# Matching a desired band gap within crystals of four elements

Using GPAW at the RPBE+D3 level, we calculate the band gap of 14 crystals of four elements one at a time until a value of 1.232 eV, within 0.060 eV, is found. Prior to these calculations, all structures were relaxed using PBEsol. The mean atomic mass, already known for every candidate, is listed below.

| candidate | structure | mean atomic mass (u) |
|---|---|---|
| Zn3CdHg2O6 | Cm | 67.1 |
| CdCu2SiTe4 | I-42m | 97.2 |
| SrAl2PbO6 | P4/mmm | 44.5 |
| Cu4BiAs3S4 | Pm | 68.0 |
| ZnCu2SiTe4 | I-42m | 91.4 |
| GaInCu2S4 | I-4 | 55.0 |
| GaIn3Sb3As | Cm | 106.8 |
| Mg2SiGeO6 | Cc | 24.5 |
| BeHg2Te2S | Imm2 | 116.2 |
| Al2GaInP4 | Amm2 | 45.3 |
| Al4SbAsP2 | I-4 | 45.8 |
| KSr2AsI2 | P-6m2 | 90.5 |
| AlGa3BiAs3 | Pm | 83.7 |
| AlGa3As3P | Pm | 61.5 |

For crystals of four elements, earlier data suggest that the band gap is mostly smaller where the mean atomic mass is higher, which is used to direct the search.

We begin with BeHg2Te2S, for which the band gap is 0.000 eV. Since the result lies below the target, the next candidate should have a lower mean atomic mass. The choice is AlGa3BiAs3 (83.7 u), giving 0.000 eV. As this falls short of the target, a crystal with a lower mean atomic mass is chosen next: Al4SbAsP2, with 45.8 u, which gives 1.273 eV. The target is reproduced within the tolerance, and this crystal is accordingly selected.